The question addressed here is what biaxial strain in the (0001) plane gives Rb4PdPtF12 (R-3m) a mean nearest-neighbour distance of 2.2153 Å, to within 0.0009 Å. Each step is a calculation with PBE, carried out in Quantum ESPRESSO. The available settings are limited to -2.4, -1.6, -0.8 and 0 %.

At -2.4 %, the starting point, the result is 2.2020 Å. The current value is too low, and stretching a crystal usually moves its atoms apart. The search therefore continued with -1.6 %, which produced 2.2077 Å. On a straight-line estimate the target falls at about -0.53 %, so the next run is at the nearest setting, -0.8 %. It gives 2.2134 Å. That moved towards the target without reaching it. Going further, to 0 %, yields 2.2178 Å. Between the neighbouring settings -0.8 % and 0 % the result passes through 2.2153 Å, but no available setting lands within the tolerance. The best is -0.8 %, which gave 2.2134 Å. By linear interpolation the target would be reached at about -0.45 %.